### Choosing among crystals of four elements by longitudinal speed of sound

Exercise: which of 15 crystals of four elements has a longitudinal speed of sound of 7.15 km/s, within 0.10 km/s? The longitudinal speed of sound is calculated with SevenNet-l3i5 in SevenNet, one candidate at a time.

For every candidate we already know the mean atomic mass. The table gives it.

```
candidate   structure  mean atomic mass (u)
Co4NiCu2Pt       P2/m                  77.1
NaLaHf2O6      P4/mmm                  61.5
YTaSi2O8        I-4m2                  37.8
MgCoCu2O4          Cm                  34.3
LuYSi2O7           C2                  39.3
Sc3Zn2GaO8         Cm                  33.1
BaSrHf2O6        Cmmm                  67.8
Sr2NbAlO6       Fm-3m                  39.1
LuScAl2O6      P2_1/c                  37.0
TiNbSiC           R3m                  45.2
Mg4TeSeS2        P3m1                  46.0
HfZn4SnO8        P2/m                  49.1
BaSrCuP2       Cmc2_1                  70.1
HfNiRuSi2        Cccm                  78.9
LuTa2AlO8          P2                  57.7
```

Among crystals of four elements, a higher mean atomic mass mostly goes with a lower longitudinal speed of sound. This is known from earlier results, and it guides our choice. First we calculate HfNiRuSi2. This gives 5.15 km/s. The value is below the target. The next candidate should have a lower mean atomic mass. We take HfZn4SnO8, whose mean atomic mass is 49.1 u. The result is 5.79 km/s. We are too low. A crystal with a lower mean atomic mass should help. Sc3Zn2GaO8 has 33.1 u and gives 7.13 km/s. The search ends here, since this crystal is the one we looked for.